This section seeks the biaxial strain in the (010) plane for which LiInSe2 (Pna2_1) attains a density of 4.450 g/cm³, allowing a deviation of 0.005 g/cm³. The density is calculated with WC using SIESTA 5.4.2. Runs were possible at -3, -2, -1 and 0 % only, and the discussion below is confined to these settings.

Beginning at 0 %, the first run returns 4.410 g/cm³.
At −2 %, the calculation gives 4.485 g/cm³. This setting was selected because the preceding value was too low and because stretching a crystal usually lowers its density.
A linear estimate based on the last two runs places the target near −1.1 %. The closest setting that can be used is −1 %, and there the result is 4.449 g/cm³.
The result at −1 %, 4.449 g/cm³, lies within the tolerance of the target, so that three runs suffice.